**Crystals that contain platinum with a chosen density**

The aim is to find, among 11 crystals that contain platinum, a crystal whose density is 12.651 g/cm³, to within 0.200 g/cm³. Candidates are calculated one after the other using BEEF-vdW in VASP. Each candidate's mean atomic mass is already available, as listed here.

```
candidate   structure  mean atomic mass (u)
CoPtO2           R-3m                    72
Ta5Pt2W         P-4m2                   185
Cu2Pt            Cmcm                   107
CoPtMo2        I4/mmm                   111
Fe2NiPt5       I4/mmm                   143
NiPtMo2          Pmm2                   111
CoPtSi2        Pmc2_1                    78
AgPtMo2          Pmm2                   124
TiPt2Mo5        P-4m2                   115
Pd3Pt      Cu3Au type                   129
Ni2Pt       CdI2 type                   104
```

Earlier results for crystals that contain platinum show that those with a higher mean atomic mass mostly have a higher density, which helps guide the choice.

First up is TiPt2Mo5, with a result of 12.019 g/cm³. The value falls short, so the search turns to AgPtMo2, whose mean atomic mass is higher at 124 u. Its result is 12.803 g/cm³. The result falls within the tolerance, so this crystal is the answer and no more candidates need checking.